Which biaxial strain in the (100) plane brings the volume per atom of ZrAg (P4/nmm) to 19.250 Å³, give or take 0.008 Å³? The calculations below, done with PET-OMAD-S in UPET 0.3.1, settle it. Runs were only possible at -1.5, -1, -0.5 and 0 %, so the answer is limited to those points.

First try: 0 %, which gives 19.358 Å³. Given that stretching a crystal usually gives it more volume and that the result is too high, -1 % is next. That run returned 19.251 Å³. That is within tolerance of the target, so the search stops here.